Biaxial strain in the (001) plane as a means of setting the minimum direct gap of CeO2 (fluorite)

We determine the biaxial strain in the (001) plane at which the minimum direct gap of CeO2 (fluorite) reaches 1.89 eV to within 0.01 eV, using PBEsol calculations performed with FLEUR. The geometries used here were obtained from an earlier relaxation with r2SCAN. The set of settings at which runs were possible comprises -2, -1, 0, +1 and +2 % and no others.

At 0 %, the first result is 2.04 eV. The result exceeds the target. As the direction of the dependence is not yet known, a further run at -2 % is performed, yielding 2.10 eV. Since the previous step led away from the target, the next calculation is placed on the other side, at +2 %, yielding 1.89 eV. This value lies within the tolerance, and the search therefore ends after three runs.